The aim is to find the strain along [001] under uniaxial stress at which BaZrO3 (cubic perovskite) has a volume per atom of 14.90 Å³, within 0.02 Å³. The runs use PET-MAD-S 1.6+D3(BJ) in UPET. Calculations are available only at -2, -1, 0, +1 and +2 %.

A first calculation at 0 % yields 14.72 Å³. So far the value was too low. The search moved to +2 % because stretching a crystal usually gives it more volume. This run gave 14.90 Å³. This is within the tolerance, and the search ended.